### Screening crystals of three elements for a specified minimum optical phonon frequency

To find which of 11 crystals of three elements reaches a minimum optical phonon frequency of 140.02 cm⁻¹ within 5.00 cm⁻¹, the minimum optical phonon frequency is calculated for one candidate after another with PET-OMat-S in UPET 0.3.1.

Candidates and their bulk modulus, from prior calculations:

<table>
<tr><th>candidate</th><th>bulk modulus (GPa)</th></tr>
<tr><td>V2SiGe3 (Amm2)</td><td>141.3</td></tr>
<tr><td>RbLi4La (P6/mmm)</td><td>8.9</td></tr>
<tr><td>InAgSe2 (P4/nmm)</td><td>54.8</td></tr>
<tr><td>In4AuPd (P4/mmm)</td><td>56.2</td></tr>
<tr><td>MnCoRu2 (P3m1)</td><td>254.4</td></tr>
<tr><td>NiCu5Sn6 (R-3)</td><td>81.6</td></tr>
<tr><td>Zn2HgTe3 (P1)</td><td>37.4</td></tr>
<tr><td>Sc3Ta3Cd2 (P-4m2)</td><td>94.0</td></tr>
<tr><td>Ta2CrN3 (P-6)</td><td>275.3</td></tr>
<tr><td>Cu5AgSn2 (Pmm2)</td><td>97.2</td></tr>
<tr><td>Na4HgSb2 (R-3m)</td><td>16.4</td></tr>
</table>

Earlier results for crystals of three elements show that those with a higher bulk modulus mostly have a higher minimum optical phonon frequency. This guides the choice.

For V2SiGe3, the first candidate, the minimum optical phonon frequency comes out as 134.03 cm⁻¹. Since the value is below the target, a candidate with a higher bulk modulus follows: MnCoRu2, at 254.4 GPa. Result: 137.44 cm⁻¹. This is the crystal sought, and the search ends.